This search looked for the biaxial strain in the (001) plane that gave ZnGa2CdCu2S6 (P1) a band gap of 0.481 eV, within 0.002 eV. The band gap was calculated with PBEsol, using the unnamed code. Calculations could be done only for the settings -2.4, -1.2, 0, +1.2 and +2.4 %, and no values between or beyond these were available.

The first setting tried was 0 %, and the result was 0.452 eV.
The value was below the target. Since one run could not show the direction, a second run was made at +2.4 %, which gave 0.343 eV.
From a straight line through the two most recent runs, the target lay at about -0.6 %. The next run was made at -1.2 %, the nearest available setting, and gave 0.482 eV.
This was within the tolerance of the target, so the search ended.